Which of 12 crystals of three elements has a maximum zone-centre phonon frequency without LO shift of 988 cm⁻¹, within 20 cm⁻¹? The maximum zone-centre phonon frequency without LO shift is calculated with PBEsol in the unnamed plane-wave code, one candidate at a time.

Earlier calculations give the bulk modulus of each candidate, as listed below.

```
candidate  structure  bulk modulus (GPa)
InSnBi          I4mm               48.74
ScGa5N6         P3m1              177.27
SrPbO2         P-3m1               93.07
Cu3AuSn4       P-3m1               92.35
Nb2NiSi2        Immm              215.56
AgAuSn           R3m               89.38
TaGaN2          P3m1              198.08
AlFeO3           R32              211.00
Sc4GaN5         C2/m              212.53
TaBO4       I4_1/amd              290.98
HfMo2N3         C2/m              330.76
In2GeTe        I-42d               41.84
```

Earlier results for crystals of three elements link bulk modulus and maximum zone-centre phonon frequency without LO shift: where the bulk modulus is higher, the maximum zone-centre phonon frequency without LO shift is mostly higher. This rule guides the search. In2GeTe comes first. Its maximum zone-centre phonon frequency without LO shift is 238 cm⁻¹. Since the value is too low, TaBO4 follows, with its higher bulk modulus of 290.98 GPa. The result is 985 cm⁻¹. It is therefore the crystal that was sought, and no further candidates need checking.